**LaSc2SbO6 (R32): band gap as a function of pressure**

Calculations with r2SCAN, performed in VASP 6.6.1, were used to establish at which pressure the band gap of LaSc2SbO6 (R32) came to 1.259 eV within a tolerance of 0.006 eV. Only the settings 0, 4, 8, 12 and 16 GPa were accessible to the calculations.

Starting at 0 GPa, the calculation gave a value of 1.343 eV.

Because the opening run sat at an extreme of the range and its result exceeded the target, the search continued from the one side left open. Setting 4 GPa was tried next and yielded 1.320 eV.

A straight line through the last two results reached the target at about 14.6 GPa. The nearest available setting was 16 GPa, which gave 1.228 eV.

A linear estimate from the last two runs placed the target near 12.0 GPa. The run was made at the closest available setting, 12 GPa, and gave 1.262 eV.

As this was within the tolerance, the search stopped at that point.